The share of Sn replaced by C is sought at which SiSn (P-6m2) has a volume per atom of 13.976 Å³, to within 0.800 Å³. The volume per atom is calculated with PBEsol+D3(BJ) using GPAW. Runs can be performed at 0, 33.3, 66.7, 83.3 and 100 %, and at no other setting.

At 83.3 %, the first run yields 12.327 Å³.

The value is too low. One run does not indicate the direction, so a second run follows at 100 %, giving 10.773 Å³.

A linear estimate based on the last two runs points to about 66 %, and the nearest available setting, 66.7 %, yields 14.204 Å³.

This lies within the tolerance of the target value, and the search ends here.

The table below lists all runs described above, in the order in which they were made.

| share replaced (%) | volume per atom (Å³) |
|---|---|
| 83.3 | 12.327 |
| 100 | 10.773 |
| 66.7 | 14.204 |